**On the longitudinal speed of sound of crystals of space group Pmc2_1 and the choice of a crystal with a set value**

Among 12 crystals of space group Pmc2_1, a crystal with a longitudinal speed of sound of 4.026 km/s, within 0.100 km/s, was sought by calculating the longitudinal speed of sound of one candidate after another with PET-MAD-S 1.6 in UPET. Values of the volume per atom from earlier calculations are available for all candidates and are given in the table.

| candidate | volume per atom (Å³) |
|---|---|
| Al2PN | 14.80 |
| PdPtSiGe | 15.62 |
| In2PN | 20.10 |
| ZrPdSi2 | 16.40 |
| ScHfB2 | 13.12 |
| PdPtSi2 | 14.94 |
| HfTiSiC | 13.07 |
| Na2SrCdSb2 | 29.38 |
| Ga2PN | 15.38 |
| HfTiB2 | 11.80 |
| Cs2HgTeS | 42.83 |
| CdZnS2 | 22.30 |

Among crystals of space group Pmc2_1, a larger volume per atom has in earlier results mostly gone with a lower longitudinal speed of sound, which served as a guide in choosing the next candidate.

Starting with Al2PN, the calculation gives a longitudinal speed of sound of 9.114 km/s.

The value being too high, the search turns to Cs2HgTeS, which has a larger volume per atom (42.83 Å³). Its calculated value is 2.048 km/s.

Too low a value calls for a smaller volume per atom, so Na2SrCdSb2, with 29.38 Å³, follows and gives 3.323 km/s.

According to a linear estimate, the target corresponds to a volume per atom of about 21.96 Å³. The candidate closest to this among those left is CdZnS2 (22.30 Å³), with a result of 4.639 km/s.

The search ended without a match. Taken together, the results and the rule that guided the search place the sought crystal at a volume per atom between 22.30 Å³ and 29.38 Å³, yet none of the remaining candidates falls within that interval. The closest value obtained was that of CdZnS2, at 4.639 km/s.